## Crystals that contain germanium screened for a wanted band gap

This section identifies which of 12 crystals that contain germanium has a band gap of 3.6 eV, within 0.1 eV. We calculated candidates one by one with RPBE in GPAW. We took the structures from earlier relaxations with PBEsol.

The table gives the mean atomic mass, known beforehand for all candidates.

\begin{tabular}{lr}
\hline
candidate & mean atomic mass (u) \\
\hline
Mg4SiGeSn2N8 (P1) & 34.2 \\
Pd4Si3Ge (Pm) & 72.8 \\
Ge2N2O (Cmc2\_1) & 37.9 \\
Pd2Ge (P-62m) & 95.2 \\
Si5Ge (Pm) & 35.5 \\
HfIn2GeO7 (Cm) & 53.9 \\
RuGePb2O6 (I4/m) & 68.4 \\
Si3GeO8 (P321) & 23.7 \\
GeO2 (I4\_1/amd) & 34.9 \\
Si5Ge5SnC (Pm) & 52.9 \\
GeSeS (I2\_12\_12\_1) & 61.2 \\
ScInSiGeO7 (P1) & 33.9 \\
\hline
\end{tabular}

Earlier results for crystals that contain germanium show that those with a higher mean atomic mass mostly have a smaller band gap. We used this to guide the choice.

For HfIn2GeO7, the first candidate, the band gap is 2.8 eV.

The result falls short of the target. Ge2N2O, with its lower mean atomic mass of 37.9 u, gives 3.0 eV.

The value is too low. The next candidate, ScInSiGeO7, has a lower mean atomic mass of 33.9 u and gives 3.6 eV.

This crystal meets the target of 3.6 eV, and the search ends.